**Finding the pressure that gives GaP (wurtzite) a chosen band gap**

This section searches for the pressure that gives GaP (wurtzite) a band gap of 2.04 eV, within 0.01 eV, using G0W0@PBE in ABINIT. The geometries used here come from an earlier relaxation with r2SCAN. Runs are limited to 0, 0.5, 1, 1.5 and 2 GPa, and no other setting can be chosen.

We start at 0 GPa and obtain 2.02 eV.
With the first result too low and the first setting already at the edge of the range, there is only one direction left to search. Running 1 GPa next gives 2.06 eV.
The linear estimate from the last two runs is about 0.50 GPa, so the next run is at 0.5 GPa, the nearest available setting. It gives 2.04 eV.
That is close enough to 2.04 eV to fall within the tolerance, and the search stops after three runs.